This brief looks for the strain along a shortest lattice vector under uniaxial stress at which BiSbTe3 (single layer) has an electron affinity of 4.423 eV, to within 0.010 eV. The calculations use PBEsol and are run with VASP. For reference, the available settings are 0, +1, +2 and +4 %, and no others.

A first run is made at 0 %. The result is 4.363 eV.

Since the first run already used the outermost setting and fell short, only one side of the range is left to try. With +1 %, the value comes out at 4.430 eV. This falls within the tolerance, so the search is complete.